Adjusting the shear strain between [11-20] and [0001] until GaN (wurtzite) has the required minimum direct gap

Which shear strain between [11-20] and [0001] puts the minimum direct gap of GaN (wurtzite) at 2.05 eV, within 0.01 eV? Calculations with LDA in GPAW settle it. All structures had been relaxed with HSE06 before these runs. Runs are only available at 0, +1.5, +3 and +4.5 %.

A first run at 0 % gives 2.09 eV. The value from the first run, at the edge of the available settings, is too high. That leaves one direction only, and +3 % gives 2.01 eV.

The last two runs, joined by a straight line, put the target near +1.5 %. The closest available, +1.5 %, gives 2.05 eV. That is within the tolerance, so the search stops here.